We ask at which strain along [001] under uniaxial stress the minimum direct gap of HfTiO4 (Pc) reaches 3.841 eV within 0.002 eV, and answer this with r2SCAN calculations in VASP. We compute this quantity only at -1.5, -0.75, 0, +0.75 and +1.5 %.

Starting at -1.5 %, we obtain a value of 3.846 eV.

Because the first run sits at an extreme setting and its value exceeds the target, every remaining candidate lies on one side. The next run uses -0.75 % and yields 3.840 eV.

The result meets the tolerance, and no further runs are needed.